# MgF2 (rutile): finding the pressure that gives a chosen minimum direct gap

This section determines the pressure at which MgF2 (rutile) attains a minimum direct gap of 13.050 eV, with a tolerance of 0.020 eV. All runs use GLLB-SC in GPAW 26.7.0. Before these calculations, the structures were relaxed with r2SCAN. Calculations can be run only at the settings 0, 2.5, 5, 7.5 and 10 GPa.

The first run, at 0 GPa, gives 12.801 eV. The opening run sat at one end of the range of settings. Its value is too low. This leaves only the settings on one side. The search continues with 2.5 GPa, which yields 12.932 eV.

A straight line through the last two runs reaches the target at about 4.8 GPa. The nearest available setting is 5 GPa, and it gives 13.058 eV. With this result the target is met within the tolerance. In total the search took three runs.